The question was which of 10 tin-doped crystals that contain sulfur would reach a substitution energy of 0.31 eV, to within 0.07 eV. To answer it, the substitution energy was calculated for one candidate after another with PBEsol, using GPAW 26.7.0. The table below lists the change in volume per atom of each candidate, taken from earlier calculations.

```
candidate  crystal structure                      defect  change in volume (%)
GaCuS2                 I-42d  Sn-doped, cell of 32 atoms                   2.3
Ga2TeS2               I4_1md  Sn-doped, cell of 30 atoms                   1.5
GaInS3                   R32  Sn-doped, cell of 30 atoms                   0.9
LiAlS2                  P3m1  Sn-doped, cell of 36 atoms                   2.5
GaIn3S6                   R3  Sn-doped, cell of 30 atoms                   1.0
MnZnS2                  P3m1  Sn-doped, cell of 36 atoms                   1.9
Cu3SbS4                I-42m  Sn-doped, cell of 32 atoms                  -0.3
Al2CS                   P3m1  Sn-doped, cell of 36 atoms                   1.5
Na3AsS4                I-43m  Sn-doped, cell of 32 atoms                   0.6
MgIn2S4             I4_1/amd  Sn-doped, cell of 28 atoms                   0.6
```

For tin-doped crystals that contain sulfur, earlier results had shown that a larger change in volume per atom mostly went with a higher substitution energy. The next candidate was chosen with this in mind. The first candidate was Sn-doped Ga2TeS2, with a calculated substitution energy of 1.48 eV. To bring the value down, a candidate with a smaller change in volume per atom was needed. The choice was Sn-doped Na3AsS4, at 0.6 %, and its result was 0.31 eV. This matched the target of 0.31 eV, and the search was stopped.